To find a crystal among 8 crystals of space group Pnma whose minimum direct gap is 3.82 eV, within 0.09 eV, we run optB88-vdW calculations in CP2K for one candidate at a time. The following table gives the known mean atomic mass for every candidate.

```
candidate  mean atomic mass (u)
BiSCl                        92
CaH2                         14
SrCaSi                       52
GeO                          44
CsI3                        128
SnS                          75
MoO3                         36
BaH2                         46
```

Earlier results for crystals of space group Pnma show that those with a higher mean atomic mass mostly have a smaller minimum direct gap. This guides the choice of the next candidate. For GeO, the first candidate, the result is 1.82 eV. The value lies below the target, so the next candidate should have a lower mean atomic mass. We choose CaH2 (14 u) and obtain 3.87 eV. This is the crystal that was sought, so the search ends here.